Which pressure yields the wanted density in AlGa3B2N6 (Cm)

Which pressure gives AlGa3B2N6 (Cm) a density of 5.17 g/cm³? A deviation of up to 0.01 g/cm³ is accepted. The density is calculated with r2SCAN in VASP. Runs are possible only at 0, 2.5, 5 and 10 GPa.

We start at 0 GPa and get 5.06 g/cm³.

The result is too low, and pressure raises the density. So 5 GPa is the next setting. It yields 5.17 g/cm³. That is within the tolerance, so no further run is needed. Total: two runs.